We want to find the pressure at which the lattice parameter a of TiSiO4 (P2/c) reaches 5.08 Å, within 0.01 Å. We answer this with calculations using PBEsol in Quantum ESPRESSO 7.5. Only the following settings are possible for the runs: 0, 4, 8 and 16 GPa.

At 0 GPa, the first run gives 5.16 Å. The value so far is too high. We know that pressure usually shortens the lattice parameters. So the next run used 4 GPa. It gave 5.14 Å. A straight line through the last two runs reaches the target at about 16.0 GPa. The nearest setting we can use is 16 GPa. It gives 5.08 Å. That is close enough to the target of 5.08 Å. The search stops here.